**Selection from crystals of space group P-3m1 by effective electron mass**

Which of 11 crystals of space group P-3m1 has an effective electron mass of 0.19 mₑ, within 0.02 mₑ? Candidates were calculated one at a time with r2SCAN in VASP. Before these calculations, the structures had been relaxed with PBE.

Earlier calculations had already given the band gap of every candidate. These values are listed below.

| candidate | band gap (eV) |
|---|---|
| Zr2HfO6 | 3.902 |
| LuYAl2O6 | 4.267 |
| LaYGa2O6 | 3.015 |
| LuYO3 | 4.747 |
| Na5LiF6 | 7.042 |
| SnSiO4 | 2.217 |
| K5LiF6 | 6.614 |
| Lu2Ge2O5 | 1.018 |
| Ag3I2Br | 1.356 |
| ScAlCu2O4 | 2.098 |
| AlGaCu2O4 | 1.514 |

Previous results for crystals of space group P-3m1 indicated that the effective electron mass mostly rose with the band gap, those with a larger band gap having a larger effective electron mass. The search followed this.

For Zr2HfO6, the first candidate, the effective electron mass came out as 0.97 mₑ. Being too high, the result pointed to a smaller band gap. Ag3I2Br (1.356 eV) was calculated next and gave 0.19 mₑ. This one fell within the tolerance and was taken as the result of the search for 0.19 mₑ.